Finding the strain along [0001] under uniaxial stress that gives AlFeBi2O6 (R3) a chosen volume per atom

The task here is to find the strain along [0001] under uniaxial stress that brings the volume per atom of AlFeBi2O6 (R3) to 12.44 Å³, with a tolerance of 0.02 Å³. The answer comes from calculations with MACE-MPA-0 using MACE 0.3.16. Calculations are available only at the following settings: 0, +1, +2 and +3 %.

A first run at 0 % yields 12.36 Å³.

The value so far is too low. Since stretching a crystal usually gives it more volume, the next setting should lie on the side this indicates, so we try +2 %. It gives 12.55 Å³.

A straight line through the last two runs reaches the target at about +0.8 %. The nearest available setting is +1 %, which gives 12.45 Å³.

This lies close enough to the target, and we stop here.